# Search among crystals that contain zinc by cohesive energy

Calculations with r2SCAN in VASP are made, candidate by candidate, to find which of 12 crystals that contain zinc reaches a cohesive energy of 3.316 eV/atom within 0.080 eV/atom. The crystal structures had been relaxed beforehand with HSE06. The mean atomic mass is already known for each candidate and is listed below.

| candidate | mean atomic mass (u) |
|---|---|
| ZnInPTe (R3m) | 84.69 |
| MgZnO2 (P3m1) | 30.42 |
| ZnGeP2 (P-4m2) | 49.99 |
| ZnAlAsSe (R3m) | 61.56 |
| ZnAlSbSe (R3m) | 73.27 |
| ZnO (wurtzite) | 40.69 |
| MgZnC2N4 (P2/m) | 21.22 |
| ZnCN2 (R-3m) | 26.35 |
| ZnS (wurtzite) | 48.72 |
| ZnInAsTe (R3m) | 95.68 |
| MgZnS2 (P3m1) | 38.45 |
| ZnSiP2 (P-4m2) | 38.85 |

The choice is guided by earlier results for crystals that contain zinc, in which a higher mean atomic mass mostly came with a lower cohesive energy.

The cohesive energy of ZnSiP2, taken first, comes out as 3.587 eV/atom.

As the last value lies above the target, ZnGeP2, with a higher mean atomic mass of 49.99 u, follows. It yields 3.291 eV/atom.

The crystal sought is thereby found, and no further candidates are examined.